### Biaxial strain in the (010) plane needed to reach a target band gap for Ba3HfTi2O9 (Amm2)

Sought here is the biaxial strain in the (010) plane that gives Ba3HfTi2O9 (Amm2) a band gap of 2.981 eV within 0.002 eV. The values come from r2SCAN in GPAW. At settings other than -2.25, -1.5, -0.75 and 0 %, no runs can be done.

A first calculation at -1.5 % returns 2.927 eV. With the value below target and no direction yet known, a run at -0.75 % follows and yields 2.982 eV.

This falls within the tolerance, so the search for 2.981 eV ends with two runs. Between the runs, an interpolation places exactly 2.981 eV at about -0.764 %.